Finding the biaxial strain in the (0001) plane at which CaMn2As2 (P-3m1) reaches a given density

The task is to determine the biaxial strain in the (0001) plane that brings the density of CaMn2As2 (P-3m1) to 4.71 g/cm³, allowing a deviation of 0.01 g/cm³. Each run is a PBE calculation in VASP 6.6.1. Consider only -2, -1, 0, +1 and +2 %, since runs at any other setting are not possible here.

At 0 %, the calculation yields 4.77 g/cm³.

With the value too high, the next setting is chosen on the side indicated by the fact that stretching a crystal usually lowers its density. This is +1 %, and the result is 4.70 g/cm³.

The tolerance is satisfied, and the search is complete.

The exact value 4.71 g/cm³ corresponds, by interpolation between runs, to about +0.86 %.